**Searching films that contain tellurium for a target minimum direct gap**

We search 13 films that contain tellurium for one with a minimum direct gap of 1.1 eV, within 0.1 eV, and calculate each candidate in turn with PBEsol in VASP 6.6.1. We start from the mean nearest-neighbour distance of each candidate, which earlier calculations provide. These values appear in the table below.

| candidate | crystal structure | film | mean nearest-neighbour distance (Å) |
|---|---|---|---|
| Te2Se(100) | C2 | 7.2 Å | 2.64 |
| Zn3Te2Se(11-20) | P3m1 | 8.4 Å | 2.49 |
| Cd2Pb3Te4Se(11-20) | R-3m | 4.4 Å | 2.82 |
| HgCdTe2(11-20) | P3m1 | 9.2 Å | 2.77 |
| Hg4TeSeS2(010) | Cm | 8.6 Å | 2.54 |
| ZnTe(10-10) | P6_422 | 6.2 Å | 2.57 |
| Pb5TeSe4(100) | C2/m | 12.6 Å | 2.90 |
| CaPbTe2(11-20) | R-3m | 6.8 Å | 3.10 |
| BeTe(110) | zinc blende | 6.0 Å | 2.38 |
| CdTe(110) | zinc blende | 7.0 Å | 2.77 |
| Zn4HgTe5(11-20) | R3m | 4.4 Å | 2.58 |
| Pb3TeSeS(100) | I4mm | 6.5 Å | 2.78 |
| Zn3Te2S(11-20) | P3m1 | 6.2 Å | 2.43 |

The choice of candidates follows earlier results for films that contain tellurium, in which those with a larger mean nearest-neighbour distance mostly show a smaller minimum direct gap. We begin with Zn3Te2Se(11-20) and obtain a minimum direct gap of 1.7 eV. This is too high, so we move to a crystal with a larger mean nearest-neighbour distance: HgCdTe2(11-20), with 2.77 Å. It gives 1.2 eV. This crystal matches the target of 1.1 eV, and the search ends.